The question here is which of 8 crystals that contain aluminium reaches an effective hole mass of 1.17 mₑ, give or take 0.03 mₑ. We calculated the effective hole mass one candidate at a time, using revTPSS in VASP 6.6.1. The geometries were relaxed first, using PBE, and then kept fixed for these calculations. We start from the minimum direct gaps of the candidates, which were calculated before:

| candidate | structure | minimum direct gap (eV) |
|---|---|---|
| AlGa3P4 | R3m | 1.762 |
| AlGaBP3 | C222_1 | 1.455 |
| Al7Sb3As4 | R3m | 0.745 |
| Al5AsP4 | I-4 | 1.972 |
| ScAl2BN4 | P3m1 | 2.337 |
| Ga3AlN4 | Pm | 2.092 |
| YScAl2O6 | P-3m1 | 4.103 |
| Al3As2P | P3m1 | 2.218 |

To pick candidates, we used a trend from earlier results for crystals that contain aluminium. There, a larger minimum direct gap mostly comes with a larger effective hole mass.

The first candidate is Al3As2P, and its effective hole mass comes out as 0.32 mₑ.

Since this is too low, the next candidate should have a larger minimum direct gap. We chose YScAl2O6 (4.103 eV) and got 1.16 mₑ.

This crystal fits the target of 1.17 mₑ, and the search ends after two runs.